Which biaxial strain in the (001) plane gives SnSiO4 (Cmmm) a minimum optical phonon frequency of 130.55 cm⁻¹ within 0.70 cm⁻¹? Runs with PBEsol in VASP answer this. Runs are possible only at -0.75, 0, +0.75 and +1.5 %.

The first run, at 0 %, gives 134.99 cm⁻¹. The result is too high, but a single run does not give the direction. At +0.75 %: 139.88 cm⁻¹. The last two runs, joined by a straight line, put the target near -0.68 %. At -0.75 %, the closest setting available: 130.23 cm⁻¹. The search is complete after three runs, as this result lies within tolerance.